The question addressed here is which strain along [100] under uniaxial stress gives SiO2 (C2) a band gap of 6.79 eV, to within 0.01 eV. Runs are carried out with revPBE+D3(BJ) in CP2K. Structural relaxation was carried out separately, with PBE, before the present calculations were run. Only the settings -2, -1, 0, +1 and +2 % are available for these runs.

Starting at 0 % yields 6.89 eV. Too high so far. A second run, needed to establish the direction, is made at +2 % and returns 6.79 eV. This falls within tolerance, so the search is complete after two runs.